Selecting among crystals that contain titanium by degree of spin polarisation near the Fermi level

Calculations with LDA in CP2K are run on one candidate at a time to find which of 12 crystals that contain titanium has a degree of spin polarisation near the Fermi level of 69.46 %, within 3.00 %. The calculations start from crystal structures that had previously been relaxed with PBE.

Before any calculation of the target property, the mean atomic mass of every candidate was already available, as listed below.

```
candidate    structure  mean atomic mass (u)
TiMnBiAs          P3m1                    97
Ti2CrN3          P-3m1                    32
TiVO4             Cmmm                    27
Ti3Co3SiGe2      P-62m                    55
TiMnSbAs          P3m1                    75
TiV3SnC3          P3m1                    44
TiMnCo2        Heusler                    55
TiSnPb3C3         P3m1                   103
La2TiFeO6       P4/mmm                    48
TiCr3O6             R3                    30
TiFe2BiO6           R3                    46
YTiO3             P3m1                    37
```

Since earlier results for crystals that contain titanium show that those with a higher mean atomic mass mostly have a lower degree of spin polarisation near the Fermi level, the mean atomic mass served as a guide in choosing the next candidate. The first candidate is TiCr3O6, which gives 91.24 %. To bring the value down, the search turns to TiFe2BiO6, which has a higher mean atomic mass of 46 u. Its result is 14.52 %. The last two results, joined by a straight line, point to a mean atomic mass of about 35 u. Since YTiO3 comes nearest among those left, with 37 u, it is calculated next and gives 70.37 %. With this the search ended, since this crystal meets the target of 69.46 %, after three runs in total.